### Determining the strain along [111] under uniaxial stress that yields a target basal-plane Drude plasma energy in PtSn2 (fluorite)

This section seeks the strain along [111] under uniaxial stress for which PtSn2 (fluorite) attains a basal-plane Drude plasma energy of 5.974 eV, allowing a deviation of 0.007 eV. The basal-plane Drude plasma energy is calculated with PBEsol using VASP. Runs were possible at -3, -1.5, +1.5 and +3 % only, and the discussion below is confined to these settings.

A first run is made at −1.5 %, yielding 5.917 eV. As the value falls short of the target and the direction of change is not yet known, a second run is carried out at +3 %. It gives 5.840 eV. Because the direction of the last step was wrong, the following run is placed at −3 %, on the other side, and yields 5.973 eV. This lies within the tolerance, and the search therefore ends after three runs.

In summary, the complete sequence of runs is set out in the following table.

| strain (%) | basal-plane Drude plasma energy (eV) |
|---|---|
| −1.5 | 5.917 |
| 3 | 5.840 |
| −3 | 5.973 |